We go through 11 crystals that contain silver one at a time, computing the maximum zone-centre phonon frequency without LO shift with MACE-MPA-0 in MACE, until one lands within 30.00 cm⁻¹ of 611.33 cm⁻¹.

The table lists the mean nearest-neighbour distance of every candidate, taken from earlier calculations.

```json
[
  {"candidate": "Al8Cu2AgPt (C222)", "mean nearest-neighbour distance (Å)": 2.60},
  {"candidate": "Ta2CuAgO6 (R32)", "mean nearest-neighbour distance (Å)": 2.05},
  {"candidate": "KAgIBr (R3m)", "mean nearest-neighbour distance (Å)": 3.10},
  {"candidate": "Li2NbAgO4 (P-6m2)", "mean nearest-neighbour distance (Å)": 2.02},
  {"candidate": "AgAuPb3 (C2)", "mean nearest-neighbour distance (Å)": 2.97},
  {"candidate": "Sc2CuAgO4 (P-6m2)", "mean nearest-neighbour distance (Å)": 2.02},
  {"candidate": "Ti3Ag (Cu3Au type)", "mean nearest-neighbour distance (Å)": 2.89},
  {"candidate": "AlCu2Ag (F-43m)", "mean nearest-neighbour distance (Å)": 2.64},
  {"candidate": "Cd2AgH3O (P4/mmm)", "mean nearest-neighbour distance (Å)": 2.25},
  {"candidate": "InAgO2 (P6_3/mmc)", "mean nearest-neighbour distance (Å)": 2.15},
  {"candidate": "CuAgPtSn (F-43m)", "mean nearest-neighbour distance (Å)": 2.80}
]
```

Within crystals that contain silver, earlier results show that a larger mean nearest-neighbour distance mostly means a lower maximum zone-centre phonon frequency without LO shift. The search relies on this rule for these crystals only.

Starting candidate AgAuPb3. Result: 106.84 cm⁻¹.

Too low. We pick Cd2AgH3O with a smaller mean nearest-neighbour distance of 2.25 Å and obtain 753.27 cm⁻¹.

Above target, so a larger mean nearest-neighbour distance is next: AlCu2Ag (2.64 Å) gives 246.53 cm⁻¹.

Below target, so a smaller mean nearest-neighbour distance is next: Al8Cu2AgPt (2.60 Å) gives 303.31 cm⁻¹.

The search ends with no match after four runs. Judging by the results and the guiding rule, the wanted mean nearest-neighbour distance lies between 2.25 Å and 2.60 Å, but the untried candidates offer nothing there. The best result remains 753.27 cm⁻¹ for Cd2AgH3O.